Screening crystals that contain zinc for a target maximum atomic spin moment

Among 11 crystals that contain zinc, one with a maximum atomic spin moment within 0.200 μB of 7.170 μB is sought. Calculations are performed with LDA (VWN) in FLEUR MaX-R8.1 for a single candidate at a time. The crystal structures used in these calculations had previously been relaxed with PBEsol.

Values of the density of states near the Fermi level from earlier calculations are listed below for all candidates.

| candidate | structure | DOS within 0.2 eV of the Fermi level (states/eV per atom) |
|---|---|---|
| Zn2CoAu | P4/mmm | 0.484 |
| EuZnSn | Immm | 0.973 |
| LaMnZn2 | P4/mmm | 0.813 |
| EuZnSi | Immm | 1.311 |
| EuZnGe | Immm | 1.283 |
| MnZn | CsCl type | 0.605 |
| Zn2CrAu | P4/mmm | 0.532 |
| GdZn | CsCl type | 1.032 |
| MnZn3 | Cu3Au type | 0.556 |
| MnZn2Au | P4/mmm | 0.463 |
| ZnCo3NiCu3 | P-6m2 | 0.871 |

Among crystals that contain zinc, a higher density of states near the Fermi level has in earlier results mostly gone with a larger maximum atomic spin moment, and the selection is guided accordingly.

The first calculation, for Zn2CrAu, gives 2.894 μB. This is too low, so a crystal with a higher density of states near the Fermi level is taken next. The choice is GdZn, with a density of states near the Fermi level of 1.032 states/eV per atom, and it gives 7.094 μB. Accordingly, this is the crystal sought, and the search is concluded.